# Setting the elastic constant C13 of SiO2 (rutile) by means of the pressure

This section determines the pressure at which SiO2 (rutile) has an elastic constant C13 of 195 GPa, to within 2 GPa, using PBEsol calculations in VASP 6.6.1. I could run the calculations only at the following settings: 0, 4, 8 and 16 GPa.

I began at 0 GPa, which gave 185 GPa.

Since the first result, taken at the outermost setting, was too low, only one direction was left to explore. The next run used 4 GPa and returned 195 GPa. This falls within the tolerance, and the search was complete.